Which share of Ba replaced by Cd gives BaO (rock salt) a mean nearest-neighbour distance of 2.79 Å, within 0.02 Å? Calculations with MACE-MPA-0 in MACE will tell us. Our options for the calculation are 0, 25, 50, 75 and 100 %. Any answer has to be one of these.

At 100 %, the first calculation comes out at 2.39 Å.

Because the first run used an extreme setting and undershot, every remaining candidate lies on the same side. Next up is 75 %, and it comes out at 2.51 Å.

Put a straight line through the last two results and it crosses the target around 17 %. The closest setting on offer is 25 %, which gives 2.72 Å.

From a linear estimate based on the last two runs, the target should be near 8 %, so the next run is at 0 %, the nearest available, giving 2.80 Å.

This one meets the target, since 0 % gives 2.80 Å, and we needed four runs to get there.